### WMoSe2S2 (Pm): setting the lattice parameter c by share of S replaced by Te

For WMoSe2S2 (Pm), the question is which share of S replaced by Te gives a lattice parameter c of 13.38 Å, to within 0.04 Å. It is answered with PBE+D3(BJ) calculations in GPAW 26.7.0. Runs can be performed only at 0, 25, 50, 75 and 100 %.

A first run at 0 % yields 12.50 Å.
Because the opening run sat at an extreme of the range and fell short, the search can move in one direction only. 25 % is next and yields 12.70 Å.
That moved towards the target but fell short. Going further, to 75 %, gives 13.13 Å.
Not yet far enough, so the search continues to 100 %, which gives 13.39 Å.
That is close enough to 13.38 Å, and the search finishes here.